# Which value of the strain along [0001] under uniaxial stress gives CdHgSeS (P3m1) the wanted volume per atom

This section finds the strain along [0001] under uniaxial stress that gives CdHgSeS (P3m1) a volume per atom of 26.70 Å³, within 0.02 Å³. All runs used PBEsol as implemented in Quantum ESPRESSO. Only -1.6, -0.8, 0, +0.8 and +1.6 % are available as settings for the runs.

Starting at +1.6 %, we obtain 26.86 Å³.

The current result is too high. Because stretching a crystal usually gives it more volume, the search moved to +0.8 %, which gave 26.78 Å³.

A straight line through the last two runs points to about 0.00 %. The run at 0 %, the nearest setting, gives 26.71 Å³.

This lies within the tolerance, which ends the search after three runs.

All runs described above are collected in the following table, in order.

```
strain (%)  volume per atom (Å³)
1.6                        26.86
0.8                        26.78
0                          26.71
```